# Identification among crystals that contain sulfur of a crystal with a given mean nearest-neighbour distance

The question addressed here is which of 8 crystals that contain sulfur reaches a mean nearest-neighbour distance of 2.9796 Å, with a tolerance of 0.0200 Å. It is answered by calculating the mean nearest-neighbour distance with LDA in GPAW 26.7.0, candidate by candidate.

For all candidates, the mean atomic mass is available in advance, as shown below.

| candidate | structure | mean atomic mass (u) |
|---|---|---|
| MoSeS | P-6m2 | 68.99 |
| ZrS2 | P6_3mc | 51.78 |
| Pb2SeS | P4/mmm | 131.36 |
| Sc2GeTe3S | Imm2 | 82.49 |
| ZnCu2SiS4 | I-42m | 43.60 |
| MgSc2S4 | spinel | 34.64 |
| Zn3CdS4 | P3m1 | 54.60 |
| Ta3SnS6 | P6_3/mcm | 85.39 |

Previous results for crystals that contain sulfur suggest that the mean nearest-neighbour distance is mostly larger when the mean atomic mass is higher, and the candidates are chosen accordingly. MgSc2S4 is taken as the starting candidate, and its mean nearest-neighbour distance is found to be 2.4475 Å. With the value too low, Ta3SnS6 is chosen next for its higher mean atomic mass of 85.39 u. The calculation returns 2.4769 Å. Too low. The search turns to Pb2SeS, whose mean atomic mass of 131.36 u is higher, and finds 2.9692 Å. This lies within the tolerance around the target of 2.9796 Å, so this crystal is the one sought. The search required three runs.